## Search among crystals of the NiAs type for a given mean nearest-neighbour distance

The search is for a crystal among 11 crystals of the NiAs type whose mean nearest-neighbour distance is 2.74 Å within 0.03 Å. Calculations with PBEsol in VASP are done for one candidate at a time. The known values of mean atomic mass for all candidates are given in the following table.

```
candidate  mean atomic mass (u)
CoAs                         67
HfC                          95
BP                           21
PbTe                        167
MoSb                        109
GeSn                         96
YSb                         105
AgAu                        152
AgBi                        158
CoGe                         66
GdN                          86
```

Previous results on crystals of the NiAs type were used as a guide. For these, a higher mean atomic mass has mostly been accompanied by a larger mean nearest-neighbour distance.

A first calculation for AgBi yields 2.87 Å.

The value is too high. A candidate with a lower mean atomic mass, AgAu at 152 u, was calculated next and yields 2.73 Å.

The result lies within tolerance, so this is the crystal being searched for.